For MgGeN2 (P3m1), the biaxial strain in the (0001) plane is adjusted until the in-plane stress comes to −3.19 GPa, within 0.30 GPa. The in-plane stress is calculated with PBE in Quantum ESPRESSO 7.5. Runs are available only at -1, -0.5, +0.5 and +1 %.

Run one is at −0.5 % and gives −1.52 GPa. The last result was too high. The next setting was chosen on the side indicated by a known effect. That effect is that more stretching needs more tensile stress. With −1 %, the value is −3.12 GPa. No further runs are needed. The tolerance is met.